Objective: find the biaxial strain in the (010) plane at which the minimum direct gap of MgZn2CdO4 (Pm) reaches 0.66 eV within 0.01 eV. Each run is a PBEsol calculation in GPAW. Runs are available only at the following settings: -1, 0, +1 and +2 %.

Starting at 0 %, the result is 0.76 eV. Since the value exceeds the target and a single point gives no slope, a run at +1 % follows. Result: 0.71 eV. From a linear estimate the target lies at about +2.0 %. At +2 %, the nearest available setting, the value is 0.66 eV. The search is terminated: the tolerance is satisfied after three runs.